Share of Al replaced by In required for a given lattice parameter c of AlN (wurtzite)

For AlN (wurtzite), the share of Al replaced by In was sought at which the lattice parameter c equals 5.6718 Å to within 0.0400 Å, using Quantum ESPRESSO with RPBE. Runs can be carried out at 0, 25, 50, 75 and 100 % and at no other settings.

Starting at 0 % gave 5.0423 Å. The first run was made at the extreme end of the available settings, and its result was too low. Only settings on one side therefore remain, and 50 % was taken next. It gave 5.5221 Å. Joining the last two results by a straight line puts the target at roughly 66 %. At 75 %, the nearest available setting, the result was 5.6809 Å. The required value of 5.6718 Å is reproduced within the tolerance. No further settings were tried.